Using VASP with PBE, the density is calculated for one candidate at a time, to find which of 10 crystals of four elements has a value of 5.01 g/cm³, within 0.20 g/cm³.

The mean atomic mass of each candidate is already known and is listed in the table below.

```
candidate,structure,mean atomic mass (u)
Sr6BiSbN2,Fm-3m,88.4
FeCoSiGe,P2_1,53.9
ScTiTaO6,P4_2nm,41.1
Hf3TaW2N6,P-6,97.3
Si3GeSn2N8,C2,36.2
AlCo2CuO4,C2/m,34.0
Zn3Cd5SeS7,R3m,66.3
ZrSi5SnC5,P3,34.2
ZrTi2Sn2Pb2,Fmmm,119.8
ScAl2Ga3N6,P3m1,32.7
```

For crystals of four elements, previous calculations suggest that a higher mean atomic mass usually goes together with a higher density. The search made use of this trend. The search starts with ZrSi5SnC5, which gives 4.45 g/cm³. The result lies below the target, so ScTiTaO6 is tried next, as its mean atomic mass is higher (41.1 u). It gives 5.86 g/cm³. A linear estimate points to a mean atomic mass of about 36.9 u. Among the remaining crystals, Si3GeSn2N8 is closest (36.2 u). For it, 5.10 g/cm³ is found. This matches the target of 5.01 g/cm³ within the tolerance, so the search among the crystals ends here.